Which of the 13 crystals that contain germanium has a formation energy of −2.820 eV/atom, within 0.100 eV/atom? To answer this, candidates were calculated one after another with PBEsol in VASP 6.6.1. The table below gives the volume per atom of every candidate as known from previous calculations.

```
candidate     structure  volume per atom (Å³)
SiGe5              P2_1                 19.93
Ge2SiN4           I-42d                 10.70
W2Mo2Si7Ge           Pm                 13.53
SiGe2Sn      I2_12_12_1                 24.68
Hf2GeO6           P-3m1                 10.09
Si7GeC8             R3m                 10.54
V2GeSn              R3m                 18.59
LaCoCuGe2         I-4m2                 17.18
Zr2TiGeO8           I-4                 10.52
SrScGeH           P-6m2                 20.26
Sr2SiGeO6          Pmma                 10.40
K6Au2Si5Ge3          Pm                 28.95
Si7Ge4Sn             Cm                 21.89
```

For crystals that contain germanium, previous calculations indicate that those with a larger volume per atom mostly also have a higher formation energy, and the next candidate was chosen on this basis. We began with Sr2SiGeO6, for which the formation energy was calculated to be −2.627 eV/atom. With the result above the target, the search moved to Hf2GeO6, whose volume per atom is smaller at 10.09 Å³, and obtained −2.765 eV/atom. This crystal thus satisfies the target of −2.820 eV/atom and concludes the search.